Which of 12 crystals that contain silicon has a minimum direct gap of 4.9 eV, within 0.2 eV? The minimum direct gap is calculated with PBEsol in VASP 6.6.1, one candidate at a time.

Previous calculations provide the mean nearest-neighbour distance of each candidate. They are listed in the table below.

| candidate | structure | mean nearest-neighbour distance (Å) |
|---|---|---|
| Si3C5 | P-43m | 1.73 |
| SiGe2 | Imm2 | 2.41 |
| SiGeO4 | I-4 | 1.65 |
| Mg3CdSi2Ge2N8 | P1 | 1.86 |
| Li4Ti2SiGeO10 | P-4m2 | 1.78 |
| Si7Ge | Pmm2 | 2.36 |
| TiSi6C7 | R3m | 1.90 |
| Ba3Si6N2O12 | P-3 | 1.78 |
| Si3Sn3N8 | P-6 | 1.82 |
| SiCO4 | P2_1 | 1.46 |
| TiSi2O6 | C2/c | 1.65 |
| Ti3SiO8 | Pm | 1.77 |

Within crystals that contain silicon, the minimum direct gap has mostly been smaller where the mean nearest-neighbour distance is larger, according to earlier results. This rule, limited to crystals that contain silicon, steers the choice of candidates.

First calculated is Mg3CdSi2Ge2N8, and the result is 2.8 eV.

That is too low, so the next candidate has a smaller mean nearest-neighbour distance: SiCO4, with 1.46 Å. It gives 6.3 eV.

Since the result lies above the target, we turn to a crystal with a larger mean nearest-neighbour distance. This is SiGeO4, at 1.65 Å, and it gives 4.8 eV.

This crystal meets the target of 4.9 eV, and the search stops after three runs.